This search varies the pressure for Si3GeC2 (C222). The target is a mean nearest-neighbour distance of 1.978 Å, give or take 0.002 Å. The calculations use PET-OMAD-S in UPET. Calculations can be done for 0, 3, 6 and 9 GPa and for no other setting.

At 0 GPa, the first run yields 2.004 Å. The current value is too high. The next setting follows from physics, because pressure usually brings the atoms closer together. We choose 3 GPa. It yields 1.991 Å. A linear estimate from the last two runs points to about 6.0 GPa. We run at 6 GPa, the closest setting available. The result is 1.978 Å. This is close enough to the target of 1.978 Å. The search is complete.

The table below lists all runs in the order they were made.

```
pressure (GPa)  mean nearest-neighbour distance (Å)
0                                             2.004
3                                             1.991
6                                             1.978
```